The aim is to identify which of 13 crystals that contain indium has a band gap of 1.3 eV, within 0.1 eV. The band gap is calculated for one candidate at a time with HSE03 in the unnamed code. These calculations start from structures relaxed with a different method, r2SCAN. The candidates and their previously known mean atomic masses are as follows.

```
candidate            mean atomic mass (u)
In2PN (R3m)                            69
Sc4InN5 (Immm)                         36
InB3Sb2P2 (R3m)                        57
YScInN3 (I4mm)                         48
LiInTe2 (P3m1)                         94
Sc4InBN6 (P3m1)                        32
AlIn3N4 (Pm)                           53
AlIn6As7 (Cm)                          89
ScZn3InO6 (R3m)                        41
YSc8Ga2InN12 (C2/m)                    36
Y3In2N5 (Immm)                         57
Sc2AlInO6 (R3)                         33
In2AsN (R3m)                           80
```

Among crystals that contain indium, a higher mean atomic mass has mostly been found together with a smaller band gap in earlier results, and the search is guided accordingly. Sc4InN5 was calculated first and yielded 1.5 eV. As the last result is too high, ScZn3InO6, with a higher mean atomic mass (41 u), was calculated next and gave 2.8 eV. The value obtained for ScZn3InO6 runs counter to the rule of thumb, indicating that the mean atomic mass is not all that matters. The search is therefore continued. To bring the value down, the search moved to a higher mean atomic mass: In2PN, with 69 u, gave 0.0 eV. Being below the target, the result points to a lower mean atomic mass. For AlIn3N4 (mean atomic mass 53 u), the calculation gave 1.2 eV. The value falls within the tolerance, so the search was stopped at this crystal.